This section searches 13 crystals of space group Cm that contain arsenic for one whose formation energy equals -0.280 eV/atom, allowing a deviation of 0.020 eV/atom. Each candidate is calculated separately in CP2K 2026.2 with PBE. For all candidates, the mean atomic mass is known in advance and is given below.

```
candidate      mean atomic mass (u)
NbAsP                            66
TaNb3As6P2                       81
AlGaIn4As6                       84
Ga4SbAs2P                        73
TiSiAs2O                         48
In6SbAs4P                        95
Al3In3SbAs2P3                    66
Al5Ga3As7P                       56
Sr2Ge2As3Cl3                     65
Al2SbAs                          63
Al4SbAs2P                        51
Al5GaSb2As4                      62
Al2GaSbAs2                       66
```

As earlier results for crystals of space group Cm that contain arsenic show, those with a higher mean atomic mass mostly have a higher formation energy as well, and this relationship informs the order in which candidates are examined. The calculation for Al5GaSb2As4, taken first, gives -0.369 eV/atom. Since the result falls short of the target, the next candidate is chosen with a higher mean atomic mass. This is NbAsP, with a mean atomic mass of 66 u, and its calculation yields -0.615 eV/atom. Against the expected tendency, NbAsP takes the value further from the target. Evidently, the mean atomic mass does not determine the outcome on its own. Since the result falls short of the target, the next candidate is chosen with a higher mean atomic mass. This is AlGaIn4As6, with a mean atomic mass of 84 u, and its calculation yields -0.270 eV/atom. The deviation from the target lies within the tolerance. This crystal is accordingly the one sought, found after three runs.